# On the biaxial strain in the (0001) plane at which YAlN2 (P3m1) attains a prescribed in-plane stress

The question is at which biaxial strain in the (0001) plane the in-plane stress of YAlN2 (P3m1) reaches -5.589 GPa, to within 0.500 GPa. Calculations with Quantum ESPRESSO 7.5 at the PBEsol level are used to answer it. Calculations are, however, available only at -3, -1.5, +1.5 and +3 %, so the answer must be drawn from these settings alone.

A first calculation at +3 % produces 4.297 GPa. It is known that more stretching needs more tensile stress. As the result obtained so far is too high, the search moves accordingly to +1.5 %, where the value is 2.313 GPa. Taking the last two results to lie on a straight line gives an estimate of about -4.5 %, and the run is made at the nearest available setting, -3 %. It gives -5.872 GPa. With the target met to within the tolerance, nothing further is required.